At which thickness of a hydrogen-capped film with (110) faces does the band gap of SiGe (zinc blende) come to 1.365 eV, within 0.050 eV? Calculations with RPBE in GPAW answer this. The settings that can be run are 4, 6, 7.9 and 9.9 Å, and nothing in between.

The search begins at 4 Å, which gives 2.213 eV. Since the starting setting was an extreme one and its result came out too high, the search can only move in one direction. Trying 7.9 Å gives 1.359 eV. This result lies within the tolerance, and the search ends here.